The question: at which pressure does the lattice parameter c of Sc3In2N5 (Immm) reach 16.03 Å, within 0.02 Å? We answer it with PET-OMat-S calculations in UPET. Runs are possible only at 0, 5, 10 and 20 GPa.

The search begins at 20 GPa, where the value is 15.69 Å.

The current result is too low. We know that pressure usually shortens the lattice parameters. So we move to 5 GPa. The result there is 16.04 Å. Close enough. The search stops after two runs.